The exercise asked at which share of Ni replaced by Cu the mean nearest-neighbour distance of LaNi5 (P6/mmm) reached 2.5457 Å, within 0.0050 Å. Calculations with PBEsol in GPAW 26.7.0 were used to answer it. Calculations were limited to the settings 0, 40, 60, 80 and 100 %.

We began at 60 % and obtained 2.5191 Å. Too low, but one run alone did not reveal which way to move. A run at 40 % followed and gave 2.5130 Å. Since the last step had gone the wrong way, we tried 80 % instead, which gave 2.5459 Å. The value was within the tolerance of the target, which ended the search.